Finding the biaxial strain in the (001) plane that gives In3AsP2 (Pmm2) a wanted mean nearest-neighbour distance

The task: find the biaxial strain in the (001) plane at which In3AsP2 (Pmm2) has a mean nearest-neighbour distance of 2.594 Å, to within 0.001 Å. Each run is a GFN1-xTB calculation in tblite 0.8.0. Only the settings -2, -1, 0, +1 and +2 % are available for runs.

At 0 %, the first result is 2.588 Å. The current value is too low. Since stretching a crystal usually moves its atoms apart, we choose +1 %, and the result is 2.594 Å. This meets the target within the tolerance, and the search ends.